# Finding the pressure that gives Nb4Pd3P8 (P-4m2) a chosen lattice parameter c

We want to find the pressure at which Nb4Pd3P8 (P-4m2) has a lattice parameter c of 17.91 Å, give or take 0.02 Å. To do so, we run calculations with SevenNet-0 in SevenNet. The calculations can only be carried out at a fixed set of settings, namely 0, 3, 6, 9 and 12 GPa.

A first calculation at 9 GPa yields 17.55 Å. With the current result too low, physics offers a clear hint: pressure usually shortens the lattice parameters. Following that hint, the search moves to 3 GPa, which gives 17.78 Å. The last two points, joined by a straight line, suggest about -0.4 GPa. So the next run is at 0 GPa, the nearest setting, with a result of 17.91 Å. The value now falls within the accepted range around the target, so the search is complete after three runs.